**Screening crystals with the Heusler structure that contain tin by Grüneisen parameter**

We look for a crystal among 10 crystals with the Heusler structure that contain tin with a Grüneisen parameter of 2.62. A deviation of up to 0.04 is accepted. Each candidate is calculated separately with UPET at the PET-OMAD-S level. Earlier calculations cover the shear modulus of each candidate. The values are collected in this table.

| candidate | shear modulus (GPa) |
|---|---|
| ScNi2Sn | 54.5 |
| ScPd2Sn | 37.1 |
| YAu2Sn | 14.9 |
| HfNi2Sn | 51.6 |
| YPd2Sn | 27.1 |
| LuRu2Sn | 77.0 |
| YCu2Sn | 33.4 |
| ZrNi2Sn | 47.6 |
| LuPd2Sn | 31.2 |
| LuNi2Sn | 43.3 |

We pick candidates using earlier results for crystals with the Heusler structure that contain tin. In that group, a higher shear modulus mostly means a smaller Grüneisen parameter.

1. The first candidate is LuNi2Sn. Its Grüneisen parameter comes out as 2.50.
2. This is too low. So we pick a crystal with a lower shear modulus: YCu2Sn, at 33.4 GPa. It gives 2.08.
3. The result for YCu2Sn does not follow the trend. The shear modulus is not the only thing that counts. Since the value is too low, we look for a lower shear modulus. YAu2Sn has 14.9 GPa. It gives 2.65.

This crystal matches the target within the tolerance. The search is done.